The question is at which pressure the lattice parameter b of Ag2Pd (Immm) reaches 3.9351 Å, within 0.0040 Å. We answer it with EAM calculations in LAMMPS. The settings we can actually compute are 0, 3, 6 and 9 GPa, and no others.

At 0 GPa the result is 4.0133 Å. We are too high at the moment. We know that pressure usually shortens the lattice parameters. That points to 3 GPa, which gives 3.9839 Å. The linear estimate from the last two runs is about 8.0 GPa. The nearest setting we can use is 9 GPa: 3.9352 Å. That lands within the tolerance around the target 3.9351 Å, and we stop.

The following table puts the runs described above side by side, in the sequence they were made.

```
pressure (GPa)   b (Å)
0               4.0133
3               3.9839
9               3.9352
```